This page tracks a search for the biaxial strain in the (001) plane that brings the band gap of MgZn2CdSe4 (Pm) to 0.992 eV within 0.005 eV, with each run done in CP2K at the PBE level. Only the settings -0.8, 0, +0.8 and +1.6 % are available for runs, so the search is limited to these.

The first run, at 0 %, gives 1.076 eV. Since the value is too high and one point alone gives no direction, we try -0.8 % next, which yields 1.082 eV. That moved away from the target, so we turn around and try +0.8 %, which yields 1.063 eV. The direction is right but the step was too small. Going further to +1.6 % gives 0.992 eV. The result is within the tolerance, which completes the search after four runs.